### Crystals of space group C2 screened for a given minimum direct gap

The aim was to find which of 16 crystals of space group C2 had a minimum direct gap of 2.41 eV, within 0.08 eV. The minimum direct gap was calculated for one candidate at a time with PBEsol in VASP 6.6.1. For all candidates the mean atomic mass was known in advance:

| candidate | mean atomic mass (u) |
|---|---|
| MgAl2Se2S2 | 42.90 |
| Ga5As2P3 | 59.14 |
| Zn5Se2S3 | 58.10 |
| AlGaP2Se8 | 65.87 |
| Sc2ZnTe2Se2 | 81.20 |
| WSiGe2O8 | 40.43 |
| Sn2Se3S | 84.40 |
| SnO2 | 50.24 |
| In7As2P5 | 79.18 |
| Al2Cu2TeS3 | 50.60 |
| Zn4SiSn3P8 | 55.85 |
| NaLiIn4Ag2S8 | 60.09 |
| MgIn2Se2S2 | 68.00 |
| YSc2Ga3N6 | 39.34 |
| Si6GeSnO16 | 25.66 |
| AuBiP2O7 | 52.72 |

The choice was guided by earlier results for crystals of space group C2, in which a higher mean atomic mass mostly went with a smaller minimum direct gap. First, Zn5Se2S3 was calculated: 1.71 eV. Since the value fell short of the target, MgAl2Se2S2, with its lower mean atomic mass of 42.90 u, was taken next, giving 2.90 eV. A linear estimate from the last two results pointed to a mean atomic mass of about 49.16 u. The nearest remaining candidate was SnO2 (50.24 u), which gave 2.36 eV. The crystal sought had been found, after three runs.